## Locating a prescribed minimum direct gap among crystals of two elements

Question: which of the 15 crystals of two elements has a minimum direct gap of 3.9 eV, within 0.2 eV? The minimum direct gap is calculated with HSE06 in VASP, one candidate at a time. The crystal structures were relaxed beforehand with r2SCAN.

Candidates and their known mean atomic mass:

| candidate | mean atomic mass (u) |
|---|---|
| Mg3As2 (P4_2/nmc) | 44.6 |
| BeS (zinc blende) | 20.5 |
| CaC2 (rutile) | 21.4 |
| SiS2 (C222_1) | 30.7 |
| GaSb (P4_2/mnm) | 95.7 |
| Si3Ge (P2_1/m) | 39.2 |
| CO2 (P6_222) | 14.7 |
| Si5Ge7 (Pm) | 54.1 |
| GeC (P6_3mc) | 42.3 |
| Cs2O (R-3m) | 93.9 |
| PtO (P4_2/mmc) | 105.5 |
| La2O3 (R-3c) | 65.2 |
| Cu2S (P4_32_12) | 53.1 |
| IrP2 (P2_1/c) | 84.7 |
| CaO (rock salt) | 28.0 |

In earlier results for crystals of two elements, the minimum direct gap is mostly smaller where the mean atomic mass is higher. This is used to select among the candidates. Run 1, Cu2S: 1.9 eV. Too low. Next candidate, lower in mean atomic mass: CaO (28.0 u), with 5.8 eV. A straight line through the last two results puts the target at a mean atomic mass of about 40.2 u. Nearest among those left: Si3Ge (39.2 u), which gives 0.9 eV. Estimate (straight line, last two results): mean atomic mass of 32.3 u. Remaining candidate closest to it: SiS2, 30.7 u. Result: 3.8 eV. The result matches the target 3.9 eV, so this is the crystal looked for. The search stops after four runs.